Searching crystals that contain calcium for a chosen density of states near the Fermi level

The question: which of 8 crystals that contain calcium has a density of states near the Fermi level of 0.60 states/eV per atom, within 0.01 states/eV per atom? The density of states near the Fermi level is calculated with WC in Elk, for one candidate at a time. The geometries come from an earlier relaxation with PBEsol. We start from the mean atomic mass, which is known for all candidates:

| candidate | mean atomic mass (u) |
|---|---|
| CaSi2 (R-3m) | 32.1 |
| CaNiCl3 (cubic perovskite) | 41.0 |
| SrCaHg2 (Heusler) | 132.2 |
| CaTl (CsCl type) | 122.2 |
| CaGe2 (R-3m) | 61.8 |
| CaGa2 (R-3m) | 59.8 |
| CaCu5 (P6/mmm) | 59.6 |
| CaNiH3 (cubic perovskite) | 20.4 |

We use a rule from earlier results for crystals that contain calcium. A higher mean atomic mass usually comes with a higher density of states near the Fermi level. This guides the choice. First up is CaTl, with a result of 0.49 states/eV per atom. The result is below the target. We move to SrCaHg2, with a higher mean atomic mass of 132.2 u. Its result is 0.60 states/eV per atom. So this crystal is the one sought. We stop here.